I sought the strain along [010] under uniaxial stress at which the density of FeCo2Ni (C2/m) reaches 8.583 g/cm³ within 0.006 g/cm³, using PBE calculations in GPAW. Calculations can be carried out only at the following settings: -1.5, 0, +1.5 and +3 %.

I started the search at 0 %, which gave 8.627 g/cm³.

It is known that stretching a crystal usually lowers its density. As my value so far was too high, I moved to +1.5 %, where the calculation gave 8.585 g/cm³. With this value inside the tolerance, I stopped the search after two runs in total.